# Solution: tuning the lattice parameter a of SiO2 (P3_221) through the pressure

Here I determine the pressure at which SiO2 (P3_221) reaches a lattice parameter a of 4.52 Å, within 0.02 Å, by calculation with non-SCC DFTB in DFTB+. I can only carry out calculations at 0, 4, 8 and 12 GPa and at no other setting.

A first run at 0 GPa yields 4.90 Å.

8 GPa is the next setting I try, because the value is too high and pressure usually shortens the lattice parameters. It yields 4.61 Å.

The straight line through the last two runs crosses the target at about 10.5 GPa. I therefore calculate at 12 GPa, the nearest setting, which yields 4.52 Å.

This satisfies the tolerance, so no further run is needed.